Search among point defects in crystals that contain sulfur for a set change in volume per atom

Target: a change in volume per atom of −0.4 %, within 0.1 %, for one of 12 point defects in crystals that contain sulfur. Calculations are done one at a time with MACE-MPA-0 in MACE.

Earlier calculations give the distance to the site's neighbours of each candidate:

| candidate | crystal structure | defect | mean distance to neighbours (Å) |
|---|---|---|---|
| KLaSiS4 | P2_1/m | 12.5% Cl | 2.387 |
| TlNi2S2 | I4/mmm | Fe-doped, cell of 25 atoms | 2.211 |
| Zn3Cd3Se2S4 | P3m1 | Bi-doped, cell of 36 atoms | 2.821 |
| NbPbS2 | P6_3/mmc | 6.25% Se | 2.612 |
| Hg2SeS | P3m1 | Bi-doped, cell of 32 atoms | 2.855 |
| CuAsS | Pnma | Sn-doped, cell of 48 atoms | 2.627 |
| CdHgTeS | Pmm2 | Sb-doped, cell of 32 atoms | 2.862 |
| HfSnS4 | Imma | Bi-doped, cell of 24 atoms | 2.782 |
| AlGaCdS4 | P2 | Sb-doped, cell of 28 atoms | 2.731 |
| Cu2SiS3 | Cmc2_1 | Se-doped, cell of 36 atoms | 2.378 |
| CdSO4 | Pmn2_1 | N-doped, cell of 24 atoms | 1.548 |
| ZnCu2SnSe3S | Cm | Br-doped, cell of 32 atoms | 2.845 |

Choice of candidate uses a trend from earlier results: among point defects in crystals that contain sulfur, those with a larger distance to the site's neighbours mostly have a larger change in volume per atom.

The first calculation, for Br-doped ZnCu2SnSe3S, gives 1.3 %.

The result is above target. Next comes Fe-doped TlNi2S2, whose distance to the site's neighbours is smaller at 2.211 Å, and it gives 0.0 %.

Since the value is too high, a crystal with a smaller distance to the site's neighbours is chosen next. This is N-doped CdSO4, with 1.548 Å, and it gives −0.3 %.

This crystal fits the target, and the search ends after three runs.